Searching crystals of three elements for a crystal with a given density

The task is to find which of 14 crystals of three elements has a density of 14.8 g/cm³, within 0.5 g/cm³. The density is calculated for one candidate at a time with MACE-MPA-0 in MACE. Already known for every candidate is the mean atomic mass, listed here:

| candidate | mean atomic mass (u) |
|---|---|
| GePb2O6 (C2) | 64.78 |
| BaP2C (R-3m) | 52.82 |
| HfTiC2 (R-3m) | 62.59 |
| TaAsO4 (Pnna) | 53.31 |
| Pb4SeS3 (R-3m) | 125.49 |
| FePt2Mo (P4/mmm) | 135.49 |
| Al3Cu2Ir (Fmm2) | 66.71 |
| Sr3PN (Pm-3m) | 61.57 |
| NbAlB4 (Pmmm) | 27.19 |
| Fe7NiPt8 (Cmmm) | 125.64 |
| SrCO3 (Pnma) | 29.53 |
| Si3GeO8 (P1) | 23.74 |
| SrTiO3 (P3m1) | 36.70 |
| WMoN (Imma) | 97.93 |

The choice of candidate follows a trend from earlier results for crystals of three elements: where the mean atomic mass is higher, the density is mostly higher as well. The search starts with NbAlB4, which gives 5.1 g/cm³. Since the value is below the target, a crystal with a higher mean atomic mass is chosen next. This is WMoN, at 97.93 u, and it gives 13.3 g/cm³. The result is too low, so the next candidate has a higher mean atomic mass: Pb4SeS3, with 125.49 u. It gives 7.4 g/cm³. Contrary to the rule of thumb, Pb4SeS3 lies further from the target, which shows that mean atomic mass alone does not decide. The search goes on. To raise the result, the search moves to a higher mean atomic mass, choosing FePt2Mo (135.49 u). Its result is 15.3 g/cm³. This crystal meets the target of 14.8 g/cm³, found after four runs.